We sought the biaxial strain in the (111) plane at which the volume per atom of Mg4SiPbO8 (F-43m) reaches 11.03 Å³ within 0.02 Å³, using PBEsol calculations in VASP. Calculations are available only at the following settings: 0, +1, +2 and +3 %.

At +1 %, the calculation gives 10.90 Å³.

Because stretching a crystal usually gives it more volume, a value that is too low indicates on which side the target lies. The next run was therefore made at +3 % and yielded 11.17 Å³.

From a linear estimate based on the last two runs, the target should be reached near +2.0 %. The run at +2 %, the nearest available setting, gives 11.03 Å³.

The result is within the tolerance, so no further runs were required.

All of the calculations discussed in this section are listed below in the order of execution.

| strain (%) | volume per atom (Å³) |
|---|---|
| 1 | 10.90 |
| 3 | 11.17 |
| 2 | 11.03 |